## Screening crystals of space group Pmm2 by Young's modulus

10 crystals of space group Pmm2 are candidates. Target Young's modulus: 249 GPa, within 10 GPa. Each is calculated in turn with MACE-MPA-0 in MACE.

The volume per atom of each candidate is known from earlier calculations.

```
candidate     volume per atom (Å³)
Mn2FeCo3Ni6                   11.3
TaReMo2P4                     14.2
AlPt2Mo                       15.0
Sc2GaAuGe2                    18.7
TaNbAsP                       16.5
Fe3CoNi4Pd4                   12.9
Rh5Re3                        14.3
Ga2In2SbAsP2                  26.5
CoCu5Sn2                      14.1
SiGeSnPb2C3                   18.6
```

For crystals of space group Pmm2, earlier results link a larger volume per atom mostly to a lower Young's modulus, which guides the next choice. First candidate: Fe3CoNi4Pd4, Young's modulus 216 GPa. The result is too low, so Mn2FeCo3Ni6 follows, its volume per atom smaller at 11.3 Å³. Result 247 GPa. This crystal lies within tolerance of the target, and the search is complete.